We search 11 crystals that contain lead for a maximum zone-centre phonon frequency without LO shift of 291 cm⁻¹, within 20 cm⁻¹. Each candidate needs its own calculation. These use WC in SIESTA. Each candidate comes with a known mean atomic mass. Here are the values.

```
candidate   structure  mean atomic mass (u)
Pb2SO            Pmma                115.61
Pb2SeS         P4/mmm                131.36
SnPbO3           P4mm                 74.78
TiZn2PbO6          R3                 48.18
BaSrPb2O6       Fm-3m                 73.53
CdPb2Te3        P-3m1                151.60
HfTiPb2O6        Amm2                 73.68
Li2PbO2          C2/c                 50.62
HgPbS2           P3m1                117.98
Hg2PbTeSe2       Immm                148.99
SnPb3            C2/m                185.08
```

Earlier results for crystals that contain lead show a trend. Those with a higher mean atomic mass mostly have a lower maximum zone-centre phonon frequency without LO shift. We use this to choose the next candidate.

The first calculation is for SnPb3. It gives 99 cm⁻¹. We are below the target. Next is CdPb2Te3, with a lower mean atomic mass of 151.60 u. Its result is 120 cm⁻¹. The last result is too low. We therefore try HgPbS2, whose mean atomic mass of 117.98 u is lower. This gives 291 cm⁻¹. The result is close enough to the target. This crystal is the answer.